This entry follows a search through 10 crystals that contain tin for a volume per atom of 22.56 Å³, within 0.40 Å³. Each candidate is calculated in turn with PBE+D3(BJ), using GPAW 26.7.0.

The candidates and their known values of mean atomic mass are listed below.

```
candidate          mean atomic mass (u)
RbKSn2O3 (R-3m)                      59
ReSnSeS3 (P3m1)                      80
ZrSnSe4 (P2/m)                       88
WSnSe2S2 (P-6m2)                     87
Ca2CdSnF8 (P4mm)                     39
ZrSnSe3S (Cm)                        80
SnS2 (P6_3mc)                        61
Mg4SiSnO8 (F-43m)                    27
Sn4TeSe6S (Cm)                       92
SnAsBr (P3m1)                        91
```

In earlier results for crystals that contain tin, the ones with a higher mean atomic mass have mostly had a larger volume per atom too. We use this to pick the next candidate.

The search begins with ZrSnSe3S, at 24.50 Å³.

Since that is too high, we pick SnS2, whose mean atomic mass is lower at 61 u. Its result is 22.49 Å³.

This is the crystal the search was after, found after two runs.